### Candidates among crystals that contain platinum for a required density

Which of 14 crystals that contain platinum has a density of 12.56 g/cm³, within 0.50 g/cm³? The density is calculated with PBE in the unnamed code, one candidate at a time. The candidates are listed below together with their known mean atomic mass.

```
candidate         structure  mean atomic mass (u)
YPt4                  P-3m1                173.85
PtP                wurtzite                113.03
Al5Ni3Pt2            P4/mmm                 70.11
NaPtCl3    cubic perovskite                 64.88
GaPtC2N2               C2/m                 52.81
PtAs2                  Pa-3                114.97
BePtC3     cubic perovskite                 48.03
Pt9Ge8                   P1                137.46
Pt2H5                  P4mm                 56.46
GaPt12Os3              Pmmm                186.34
HgPt3Ru               Pm-3m                177.38
Pd3PtS8               P-3m1                 64.23
Pt3Ge2                P-4m2                146.10
PtC3             Cu3Au type                 57.78
```

For crystals that contain platinum, a higher density has mostly been found together with a higher mean atomic mass in earlier results, and candidates are chosen on this basis.

The search is begun with NaPtCl3, for which 4.47 g/cm³ is obtained. Since the result is too low, a higher mean atomic mass is required. The candidate Pt3Ge2 (146.10 u) gives 14.26 g/cm³. By a straight line through the last two points, the target lies near a mean atomic mass of 132.00 u. Pt9Ge8, with 137.46 u, comes closest and gives 12.75 g/cm³. The search is ended here, since this crystal is the one sought. It was found after three runs.